Determination of the pressure yielding a specified density for ScZnTlC2 (P-4m2)

Calculations with PBE in ABINIT 10.8.3 were used to find the pressure at which ScZnTlC2 (P-4m2) attains a density of 6.47 g/cm³, within 0.07 g/cm³. Runs are restricted to the settings 0, 5, 10, 15 and 20 GPa.

The first run, at 5 GPa, gave 7.01 g/cm³.

The result up to this point was too high. This, together with the fact that pressure raises the density, led to 0 GPa being calculated next, and 6.47 g/cm³ was obtained. With this, the target was reached to within the tolerance after two runs in total.